# Strain along [001] under uniaxial stress and the transverse strain of Ga2InN3 (I-4m2)

The runs below seek the strain along [001] under uniaxial stress at which Ga2InN3 (I-4m2) has a transverse strain of -0.76 %, within 0.08 %. All of them were carried out with PBEsol in VASP 6.6.1. Calculations in this data set can be run only at -2, -1, +1 and +2 %, and no intermediate settings are available.

At -1 %, the starting point, the calculation yields 0.38 %.

The result up to here was too high. Given that a crystal that is stretched in one direction usually shrinks across it, the appropriate next setting was +2 %, and it gave -0.73 %.

The result falls within the tolerance around the target -0.76 %, which ended the search after two runs.